Dependence of the volume per atom of ZnCdTe2 (P-4m2) on biaxial strain in the (001) plane

We determine the biaxial strain in the (001) plane at which the volume per atom of ZnCdTe2 (P-4m2) reaches 30.12 Å³, within 0.03 Å³, using PBEsol+D3(BJ)+U calculations in VASP 6.6.1. Calculations are available only at 0, +1.2, +2.4 and +3.6 %.

At 0 %, the first calculation yields 29.69 Å³. It is known that stretching a crystal usually gives it more volume. As the result was too low, the search moved to +2.4 % and obtained 30.13 Å³. With this, the search for 30.12 Å³ is complete after two runs. Interpolation between the runs places the exact value of 30.12 Å³ at about +2.35 %.